Target volume per atom for CoMo2S4 (C2/m): search over biaxial strain in the (010) plane

At which biaxial strain in the (010) plane does the volume per atom of CoMo2S4 (C2/m) come to 15.666 Å³, within 0.030 Å³? Calculations with PBE in the unnamed code are used to answer this. Calculations are available only at the following settings: -1, 0, +1 and +2 %.

A first calculation at 0 % gives 15.235 Å³. It is known that stretching a crystal usually gives it more volume. As the value was too low, the search moved to +2 %, and the result was 15.667 Å³. This lies within the tolerance of the target value, and the search ends here.